# On the biaxial strain in the (001) plane required for a given band gap in Ba2NbInO6 (P4/mmm)

Using SIESTA 5.4.2 and revPBE, a series of runs was performed on Ba2NbInO6 (P4/mmm) to locate the biaxial strain in the (001) plane at which its band gap equals 0.360 eV within 0.008 eV. The crystal structures used here had previously been relaxed with PBEsol. Runs can be carried out at 0, +1, +2 and +3 % and at no other settings.

The value obtained at 0 %, the starting point, is 0.246 eV. With the first run at the outermost setting and its value too low, only settings on the opposite side are left to consider. The next run, at +1 %, gives 0.309 eV.

Fitting a straight line to the two most recent points suggests about +1.8 %. The closest setting that can be used is +2 %, where the result is 0.362 eV. The tolerance is satisfied with this run, which concludes the search after three runs.